Finding the pressure at which LaTaSi2O8 (I-4m2) reaches a target band gap

Calculations with HSE03 in the unnamed code determine at which pressure the band gap of LaTaSi2O8 (I-4m2) reaches 4.47 eV within 0.01 eV. The structures had been relaxed with PBEsol before these calculations. Calculations are available only at 0, 2.5, 5 and 7.5 GPa.

The calculation at 2.5 GPa comes first and gives 4.44 eV. Too low, but with one run the direction is unknown. A second run at 5 GPa gives 4.47 eV. The target is met at 5 GPa, with 4.47 eV, after two runs.